The aim of this part is to find the biaxial strain in the (111) plane at which the strain normal to the plane of Mn4N (Pm-3m) reaches -0.9 %, to within 0.2 %, using PET-OMat-S calculations in UPET. Only the settings -2.4, -1.2, +1.2 and +2.4 % were available for the runs.

Starting at -1.2 %, the calculation returns 0.9 %.

Physics gives a clear hint here: a crystal that is stretched in a plane usually gets thinner across it. With the value too high, the next setting to try was +1.2 %, and it produced -0.9 %.

This meets the target of -0.9 % within the tolerance, which brought the search to an end.